We searched 17 crystals that contain nickel for one with a formation energy of −1.208 eV/atom, to within 0.040 eV/atom. Candidates were calculated one after the other with r2SCAN in VASP.

From earlier calculations, the mean nearest-neighbour distance of each candidate is known. We list these values here.

| candidate | mean nearest-neighbour distance (Å) |
|---|---|
| NiCu (WC type) | 2.48 |
| Al6CoNi (P-6m2) | 2.42 |
| Al8Co3Ni (Pm-3m) | 2.43 |
| CoNiPtSi6 (Imm2) | 2.33 |
| Ni2Pd4Sn3 (Amm2) | 2.61 |
| Ni2CuSn (F-43m) | 2.57 |
| TiNi2 (cubic Laves) | 2.49 |
| CoNiSeS (P3m1) | 2.37 |
| Al4NiPt2Ru (Cmmm) | 2.55 |
| NiCu (R-3m) | 2.48 |
| NiPtGe (Amm2) | 2.38 |
| CoNiO3 (R-3) | 1.88 |
| In2Ni3Sb2 (C2/m) | 2.56 |
| Ni4P3S5 (R3) | 2.17 |
| Ni3PdSi4 (Pm) | 2.30 |
| Co2Ni3Si10 (Immm) | 2.30 |
| TiAl2NiCu4 (Pmmm) | 2.57 |

The choice is guided by earlier results for crystals that contain nickel: those with a larger mean nearest-neighbour distance mostly also have a higher formation energy.

1. A first calculation for Ni2Pd4Sn3 gives −0.342 eV/atom.
2. This is too high, so the next candidate should have a smaller mean nearest-neighbour distance. We chose Ni4P3S5, with a mean nearest-neighbour distance of 2.17 Å, which gives −0.398 eV/atom.
3. This is above the target, so we turned to CoNiO3, whose mean nearest-neighbour distance of 1.88 Å is smaller. Its result is −1.229 eV/atom.

With this result, the crystal is identified after three runs.